We search 11 crystals of space group P31m for a bulk modulus of 143 GPa, within 3 GPa, running PBE in the unnamed plane-wave code on a single candidate at each step. The table below collects the volume per atom of the candidates from earlier calculations.

```
candidate      volume per atom (Å³)
AlIn5N6                      14.999
ScAl2In3N6                   13.859
Ga6As3PN2                    18.744
Ga6PN5                       13.025
In6As3P2N                    25.829
Mg6Te2SeS3                   27.146
Ga5InAs3P3                   23.107
Al3In3SbAs3P2                26.326
GaIn5P6                      25.430
Al6As3P2N                    19.849
Ga6As3P2N                    20.362
```

Among crystals of space group P31m, a larger volume per atom mostly goes with a lower bulk modulus, according to earlier results. The search uses this to choose among the candidates.

1. For the first candidate, Al3In3SbAs3P2, the calculation yields a bulk modulus of 58 GPa.
2. Too low, so we turn to ScAl2In3N6, whose volume per atom of 13.859 Å³ is smaller. It gives 145 GPa.

This crystal matches the target of 143 GPa, so no further candidate is needed.